Here we search for the thickness of a film with (001) faces that gives WMoSi4 (I4_1/amd) a density of states near the Fermi level of 0.340 states/eV per atom, with a tolerance of 0.030 states/eV per atom, by running r2SCAN calculations in VASP 6.6.1. Before these calculations, the crystal structures had been relaxed with a different method, PBEsol. Runs are available at 3.9, 7.8, 11.7 and 15.6 Å and at no other settings.

The first run, at 11.7 Å, gives 0.282 states/eV per atom. The value is below the target, but a single run does not show the direction. A second run at 7.8 Å gives 0.357 states/eV per atom. That result is close enough to 0.340 states/eV per atom, and we can stop.